**Searching among crystals that contain germanium for a given density**

The task is to find, among 16 crystals that contain germanium, one whose density is 5.3 g/cm³ within 0.1 g/cm³. Candidates are calculated one by one with rVV10, using the unnamed code.

Each candidate's mean atomic mass is known beforehand and appears in the table below.

```
candidate	mean atomic mass (u)
Si4Ge4Pb3C3 (R3m)	76
Ge3SnTeSe3 (Pm)	88
Ge2BiSbTe5 (P3m1)	124
GeBi3SbTe7 (P3m1)	143
CdGe2Br6 (P-3m1)	82
GeSe (wurtzite)	76
GeSnTeSe (R3m)	99
GeSnO4 (Cmmm)	43
Sc2GeS4 (R3m)	42
Sr2GeSnF8 (P4mm)	43
Ge3Sn2Pb3Te2Se6 (Cm)	113
Sc2GeSe4 (R3m)	68
Sc2GeTe4 (R3m)	96
Ga2GeBi2Se7 (P-3m1)	99
ZrGeSnC (R3m)	74
Ga3GeSbS7 (P3m1)	52
```

For crystals that contain germanium, earlier results link a higher mean atomic mass to a higher density in most cases. The choice of the next candidate follows this rule. For Ga2GeBi2Se7, the first candidate, the calculation gives 6.3 g/cm³. With the last value too high, Sc2GeSe4 is taken next, as its mean atomic mass (68 u) is lower. The calculation yields 4.5 g/cm³. A straight line through the last two results puts the target at a mean atomic mass of about 82 u. Of the crystals left, CdGe2Br6 comes nearest, at 82 u, and gives 4.6 g/cm³. Below the target as it is, this result calls for a crystal with a higher mean atomic mass. The choice falls on Sc2GeTe4, with 96 u, which gives 5.3 g/cm³. That matches the target of 5.3 g/cm³ within the tolerance, so this is the crystal that was looked for.